We are looking for a crystal among 14 crystals that contain oxygen with a longitudinal speed of sound of 5.4 km/s, give or take 0.2 km/s. Each candidate is calculated in turn with PBEsol in VASP 6.6.1. The table below gives the mean atomic mass of each candidate, which is known beforehand.

\begin{tabular}{lr}
\hline
candidate & mean atomic mass (u) \\
\hline
CaZn5O6 (R3) & 38.6 \\
Mg4SeO3 (Pm-3m) & 28.0 \\
SnSO (Imma) & 55.6 \\
SiGeAs2O (Cc) & 53.3 \\
Na2HgO2 (I4/mmm) & 55.7 \\
BaTi2SnO6 (P4/mmm) & 44.8 \\
FeO (rock salt) & 35.9 \\
Sr2ZrTiO6 (P4/m) & 41.0 \\
Lu2NbAlO7 (Cm) & 52.9 \\
ZnIn2O4 (spinel) & 51.3 \\
LaTiAlPbO6 (F-43m) & 51.7 \\
AlInO3 (C2/m) & 38.0 \\
SrCaSn2O6 (Fm-3m) & 46.1 \\
CaCdO2 (P4/mmm) & 46.1 \\
\hline
\end{tabular}

Earlier results for crystals that contain oxygen show that those with a higher mean atomic mass mostly have a lower longitudinal speed of sound. We use that to pick the next candidate.

Starting with ZnIn2O4, we get 5.9 km/s.

The result is above the target, so we move to a higher mean atomic mass and try SnSO, at 55.6 u. It gives 4.8 km/s.

A linear estimate from the last two results points to a mean atomic mass of roughly 53.3 u. The closest remaining candidate is SiGeAs2O, at 53.3 u, which gives 3.8 km/s.

SiGeAs2O does not follow the rule of thumb: its result moved away from the target. So the mean atomic mass is not everything, and we continue. Since that falls short, we go for a lower mean atomic mass. LaTiAlPbO6, with a mean atomic mass of 51.7 u, gives 6.8 km/s.

To bring the value down, we choose a crystal with a higher mean atomic mass, namely Lu2NbAlO7 (52.9 u). The result is 5.5 km/s.

This crystal meets the target of 5.4 km/s within the tolerance, and the search ends.